Sought is the biaxial strain in the (001) plane at which Co2NiPdPt2 (C2/m) has a volume per atom of 13.23 Å³, within 0.01 Å³. Calculations with PBE in VASP are used. Calculations can be carried out only at -1, -0.5, 0, +0.5 and +1 %.

A first run is made at 0 %, giving 13.38 Å³. It is known that stretching a crystal usually gives it more volume. With the current value too high, -1 % was therefore chosen next, and 13.24 Å³ was obtained. The target of 13.23 Å³ is thus met within the tolerance, and the search is concluded after two runs.